# A screen of crystals of space group P3m1 for a chosen minimum direct gap

The task is to find, among 9 crystals of space group P3m1, a crystal with a minimum direct gap of 2.5 eV within 0.1 eV. We calculate one candidate after another with PBEsol, using VASP. The calculations use crystal structures that we relax beforehand with PBE.

The following table gives the mean atomic mass for each candidate, which is known before the search.

```
candidate,mean atomic mass (u)
Y3GaN4,49.06
Al2GaN3,27.62
AlGaInN3,42.26
CdZnS2,60.48
Si4SnC5,29.11
YScInN3,48.45
MgZnO2,30.42
Mg3SeS2,36.00
YAl3B2N6,22.96
```

Earlier results for crystals of space group P3m1 show that those with a higher mean atomic mass mostly have a smaller minimum direct gap. I use this to guide the choice.

For the first candidate, MgZnO2, we obtain 1.3 eV. This is below the target, so we pick a crystal with a lower mean atomic mass next: YAl3B2N6, with a mean atomic mass of 22.96 u. It gives 2.5 eV. That is close enough to 2.5 eV, and the search ends with this crystal.